**Screening of crystals of three elements by refractive index**

The refractive index was to come to 1.75, within 0.04, for one of 10 crystals of three elements. The candidates were calculated singly with PBEsol in Quantum ESPRESSO. The candidates, with their band gap from earlier calculations, were as follows.

```
candidate                  band gap (eV)
HfGeO3 (cubic perovskite)            1.4
LaIO (P4/nmm)                        3.3
CaSb2O6 (P-31m)                      2.8
CsLiSe (P4/nmm)                      2.4
Ca2OsH6 (Fm-3m)                      2.6
SrPH (R3m)                           0.6
Ca3PCl3 (Pm-3m)                      1.7
Na4BrCl3 (Pm-3m)                     4.7
Si2SnO6 (C2)                         3.3
Na4H3Cl (Pm-3m)                      3.2
```

Among crystals of three elements, earlier results had shown that the refractive index was mostly lower where the band gap was larger. The candidates were picked with this in mind.

The calculation for Ca3PCl3, taken first, gave 2.16.

Since the value exceeded the target, CaSb2O6, with its larger band gap of 2.8 eV, was taken next, giving 1.92.

The value was above the target. A larger band gap was needed, and Si2SnO6, at 3.3 eV, gave 1.68.

By a straight line through the last two points, the target lay at a band gap of about 3.2 eV. Among the remaining candidates Na4H3Cl was nearest (3.2 eV) and gave 1.74.

This one fell within the tolerance and was taken as the result of the search for 1.75.